We search 14 crystals that contain germanium for one whose formation energy equals −1.974 eV/atom within 0.040 eV/atom. Each candidate in turn gets a calculation with PBEsol in VASP 6.6.1.

The following table collects the mean nearest-neighbour distance of the candidates, as earlier calculations give it.

| candidate | mean nearest-neighbour distance (Å) |
|---|---|
| WGe2 (I4/mmm) | 2.676 |
| Ir3Ge (I4/mcm) | 2.517 |
| V12Si2GeSn (Fm-3) | 2.367 |
| CoNi3GePb (P3m1) | 2.394 |
| Si2Ge4SnPb (P3m1) | 2.483 |
| SiGe2SnO8 (Immm) | 1.851 |
| Si3Ge5Sn2 (C2) | 2.446 |
| ZrGe2O (Cmmm) | 2.290 |
| Ge5Te2Se2S (Imm2) | 2.679 |
| CoNi3Si2Ge2 (Pmm2) | 2.338 |
| NiPd2IrGe4 (Pm) | 2.431 |
| ZnCu6Ge (P-6m2) | 2.557 |
| Be2GeSnP4 (I-4) | 2.225 |
| Co3Ni5Si2Ge2 (P3m1) | 2.318 |

To choose among the candidates, the search uses what earlier results show for crystals that contain germanium, namely that a larger mean nearest-neighbour distance mostly comes with a higher formation energy.

Starting with Be2GeSnP4, we find a formation energy of −0.243 eV/atom. Since the value is too high, we choose SiGe2SnO8, with a smaller mean nearest-neighbour distance of 1.851 Å. The calculation gives −1.973 eV/atom. This value meets the target of −1.974 eV/atom, so the search has found its crystal.